We want to find the share of P replaced by As at which the lattice parameter a of Fe2P (P-62m) comes to 5.9533 Å, to within 0.0100 Å, and use PET-OMat-S calculations in UPET 0.3.1 for this purpose. We cannot choose the setting freely, because runs are possible only at 0, 33.3, 66.7 and 100 %.

Our first run is at 33.3 %. It gives 5.8931 Å. The result is too low, but from one point we cannot yet see the direction. A second run at 66.7 % gives 5.9510 Å. This is within the tolerance of the target, so the search ends here.